The pressure at which the Fermi velocity of Al2PBr (R-3m) reaches 6.466 ×10⁵ m/s, within 0.010 ×10⁵ m/s, is determined from LDA calculations performed with GPAW. Structural relaxation was performed separately, using PBE, before the properties were computed. The accessible settings were limited to 0, 0.5, 1, 1.5 and 2 GPa, and no intermediate values were considered.

A value of 6.399 ×10⁵ m/s results from the initial calculation at 0 GPa. The value from the first run at an extreme setting was found to be too low, which left settings on one side only. 0.5 GPa was taken next and gave 6.466 ×10⁵ m/s. With this value, the target of 6.466 ×10⁵ m/s is reached within the tolerance after two runs, and the search was stopped.